## Finding the biaxial strain in the (001) plane at which Cu3Pd (Cu3Au type) reaches a given strain normal to the plane

Runs with PET-OMat-S in UPET were made to find the biaxial strain in the (001) plane at which Cu3Pd (Cu3Au type) had a strain normal to the plane of -1.248 %, within 0.300 %. The workflow allowed runs at -2, -1, +1 and +2 % and at no other settings.

Starting at -2 %, the calculated value was 2.644 %. The run left the value too high. As a crystal that is stretched in a plane usually gets thinner across it, the setting was moved to +1 %, and the result was -1.385 %.

The tolerance was met at this point, and the search ended. An interpolation between the runs placed the exact value of -1.248 % at about +0.90 %.